At what strain along [010] under uniaxial stress does the volume per atom of TaNb2VO10 (Pm) reach 13.53 Å³, to within 0.01 Å³? We answer this with calculations using r2SCAN in VASP 6.6.1. The set of available settings is limited to -2, -1, 0, +1 and +2 %.

Starting at 0 %, we obtain 13.48 Å³. The current value is too low, and stretching a crystal usually gives it more volume. This points towards +2 %, where the result is 13.59 Å³. From a straight line through the two most recent points, the target lies near +0.9 %. At +1 %, the nearest available setting, the result is 13.54 Å³. As this falls within the tolerance, we stop the search, having made three runs in total.

All of the runs mentioned in this section are set out in the table below, in order of when they were carried out.

```
strain (%)  volume per atom (Å³)
0                          13.48
2                          13.59
1                          13.54
```